The question addressed is which of 12 films with (111) faces reaches an ionisation energy of 4.77 eV, within 0.10 eV. The ionisation energy is obtained candidate by candidate from r2SCAN calculations in GPAW 26.7.0. The calculations were performed on structures that had been relaxed with PBEsol beforehand. The candidates and their band gap, as known from earlier calculations, are given in the table below.

| candidate | crystal structure | film | band gap (eV) |
|---|---|---|---|
| Si4F(111) | – | 13 Å, H-capped, F at the surface | 1.02 |
| Li2O(111) | antifluorite | 15.9 Å | 3.44 |
| Li3As(111) | Cu3Au type | 4.5 Å | 0.20 |
| Si(111) | diamond | 6.3 Å, H-capped | 1.64 |
| Cs2HfCl6(111) | Fm-3m | 11.9 Å | 4.75 |
| Si4H(111) | – | 13 Å, H-capped, H at the surface | 1.18 |
| PbF2(111) | fluorite | 17.0 Å | 4.62 |
| Li8Ag2O5(111) | – | 13 Å, Ag at the surface | 0.27 |
| Mg2Sn(111) | antifluorite | 15.6 Å | 0.52 |
| Ge(111) | diamond | 6.5 Å, H-capped | 0.99 |
| LaB6(111) | Pm-3m | 4.8 Å | 0.34 |
| Si4Br(111) | – | 13 Å, H-capped, Br at the surface | 1.02 |

Since earlier results for films with (111) faces show a higher ionisation energy mostly where the band gap is larger, the candidates are chosen with this in view. Starting with Si4Br(111), one obtains an ionisation energy of 5.53 eV. The value is above the target. A smaller band gap is therefore sought, and Li3As(111) (0.20 eV) is calculated next, giving 4.25 eV. A linear estimate from the last two results places the target near a band gap of 0.53 eV. The nearest remaining candidate is Mg2Sn(111), with 0.52 eV, which yields 3.41 eV. The value obtained for Mg2Sn(111) runs counter to the rule of thumb and lies further from the target. Other influences besides the band gap are thus at work, and the search goes on. As the result falls short of the target, the next candidate should have a larger band gap. Ge(111), at 0.99 eV, is chosen and yields 4.79 eV. It is thus the crystal that was sought, and the search ends here.